For FePt (P4/mmm), we look for the thickness of a film with (110) faces that gives a work function of 5.118 eV within 0.005 eV, using PBEsol calculations in VASP. Runs are possible only at 3.8, 5.7, 7.6 and 9.5 Å, and the search therefore stays within this set.

We start at 5.7 Å and obtain 5.106 eV. The result falls short of the target. We test 9.5 Å to learn which way the value moves and get 5.013 eV. Since the last step worsens the result, we cross to 3.8 Å and find 5.118 eV. This lies within the tolerance, and the search ends after three runs.